# CsCdF3 (cubic perovskite): adjusting biaxial strain in the (001) plane to obtain a required in-plane stress

This brief records a search for the biaxial strain in the (001) plane that brings the in-plane stress of CsCdF3 (cubic perovskite) to 2.3 GPa, to within 0.2 GPa, using PBEsol as implemented in VASP. Calculations are available only at the following settings: -2, -1, +1 and +2 %.

A first calculation is made at −2 %, with the result −2.8 GPa. At this stage the result is too low. It is known that more stretching needs more tensile stress. The search therefore moves to −1 %, where the value is −1.3 GPa. A straight line through the last two runs reaches the target at about +1.4 %. The nearest available setting, +1 %, gives 1.2 GPa. From the last two runs, a linear estimate puts the target at approximately +1.9 %. The nearest setting that can be used is +2 %, which gives 2.2 GPa. With this result inside the tolerance, the search stops.

For reference, every run from the preceding account is given below in the sequence in which it was made.

| strain (%) | in-plane stress (GPa) |
|---|---|
| −2 | −2.8 |
| −1 | −1.3 |
| 1 | 1.2 |
| 2 | 2.2 |